We ask at which pressure the lattice parameter b of CoW5 (Cmmm) reaches 13.0401 Å, within 0.0060 Å. MACE-MPA-0 calculations in MACE 0.3.16 answer this. Calculations are available only at 0, 2.5, 5 and 7.5 GPa.

We start at 0 GPa. This gives 13.0834 Å.

So far the value is too high. The next setting is 2.5 GPa, chosen because pressure usually shortens the lattice parameters. It gives 13.0439 Å. The result lies within the tolerance. The search ends after two runs.